**Finding the biaxial strain in the (010) plane that gives Al5In3Sb8 (Cm) the wanted volume per atom**

We looked for the biaxial strain in the (010) plane at which the volume per atom of Al5In3Sb8 (Cm) comes to 32.59 Å³, give or take 0.02 Å³. All runs were done with CHGNet 0.3.0 in the chgnet package. Keep in mind that results exist only at 0, +1, +2 and +3 %.

Starting at 0 %, we get 32.31 Å³.

So far the result is too low. We know that stretching a crystal usually gives it more volume, so the search moves to +2 %. That run gives 32.59 Å³. That result is within the tolerance, which ends the search.